### Searching over the pressure for a target mean nearest-neighbour distance in PtWSe2S2 (C2/m)

For PtWSe2S2 (C2/m), which pressure gives a mean nearest-neighbour distance of 2.437 Å, to within 0.001 Å? Calculations with r2SCAN+rVV10, run in the unnamed code, will tell us. Calculations are possible at 0, 1, 2 and 3 GPa, but not at any setting in between.

The first calculation is made at 0 GPa and gives 2.441 Å. At this stage the value is too high. We know that pressure usually brings the atoms closer together, so we move to 2 GPa and obtain 2.433 Å.

A linear estimate from the last two runs puts the target at about 1.0 GPa. The nearest setting we can use is 1 GPa, giving 2.437 Å. This result is close enough to the target, so no further runs are needed.